This workflow searches for the pressure that brings the lattice parameter a of MgTiO3 (P4mm) to 3.6127 Å (tolerance 0.0030 Å). Each run is an LDA calculation in GPAW. No intermediate settings are available, as runs are limited to 0, 5, 10 and 15 GPa.

At 5 GPa, the initial run yields 3.6566 Å. Because pressure usually shortens the lattice parameters and the current value is too high, the workflow selects 15 GPa as the next setting. It returns 3.6133 Å. As this falls within the tolerance, the search is complete after two runs.